At which strain along [010] under uniaxial stress does the band gap of MgGeO3 (Cmcm) equal 3.589 eV, within 0.006 eV? r2SCAN calculations in the unnamed plane-wave code are used to answer this. Runs are available at 0, +0.75, +1.5 and +2.25 % and at no intermediate or further settings.

A first run at 0 % results in 3.675 eV. The first run used a setting at one end of the available range, and the result was too high. Only settings on one side are therefore left, and +0.75 % was run next. It gave 3.636 eV. A linear estimate from the last two results gives about +1.65 %. The closest setting that can be used is +1.5 %, and it gives 3.593 eV. This is sufficiently close to the target of 3.589 eV, so the search ends after three runs.